This search looks for the pressure that brings the mean nearest-neighbour distance of AlNi (CsCl type) to 2.4446 Å (tolerance 0.0020 Å). Calculations use r2SCAN in VASP. The available settings are limited to 0, 4, 8 and 12 GPa, and the answer must be sought among these.

We started at 4 GPa and got 2.4604 Å. With the value too high and knowing that pressure usually brings the atoms closer together, we step over to 12 GPa. That run gives 2.4294 Å. Going by a linear estimate, about 8.1 GPa. The nearest setting is 8 GPa, giving 2.4442 Å. That matches 2.4446 Å within the tolerance. Search finished.